We look for a crystal among 9 crystals that contain vanadium with a maximum atomic spin moment of 1.028 μB, to within 0.050 μB. Each candidate is calculated separately, using WC in SIESTA 5.4.2. The crystal structures were relaxed beforehand with r2SCAN, a different method from the one used for these values. Earlier calculations have already provided the density of states near the Fermi level of these candidates. They are listed here.

| candidate | structure | DOS within 0.2 eV of the Fermi level (states/eV per atom) |
|---|---|---|
| RbV2SbO6 | I-42m | 0.4 |
| V2Zn5Pt | C222 | 0.8 |
| V2Zn5In | C222 | 0.5 |
| NbVO4 | Cmmm | 0.7 |
| TiVO3 | cubic perovskite | 0.8 |
| V2Zn5Al | C222 | 0.5 |
| V3Pd3Pt2Ge2 | P3m1 | 1.3 |
| VCdO3 | I4/mcm | 0.4 |
| VO2 | rutile | 0.5 |

For crystals that contain vanadium, earlier results suggest that the maximum atomic spin moment is mostly larger when the density of states near the Fermi level is higher. The choice of candidates follows this trend.

For the first candidate, V3Pd3Pt2Ge2, the calculation gives 2.087 μB.

Since the value is too high, we pick V2Zn5Pt, whose density of states near the Fermi level is lower at 0.8 states/eV per atom. The calculation gives 1.719 μB.

That is too high, so the next candidate has a lower density of states near the Fermi level: V2Zn5In, with 0.5 states/eV per atom. It gives 2.273 μB.

Here the rule of thumb fails: the result for V2Zn5In lies further from the target. The density of states near the Fermi level is only part of the picture, and the search continues. Since the value is too high, we pick RbV2SbO6, whose density of states near the Fermi level is lower at 0.4 states/eV per atom. The calculation gives 0.993 μB.

Since this matches 1.028 μB within the tolerance, the search ends with this crystal.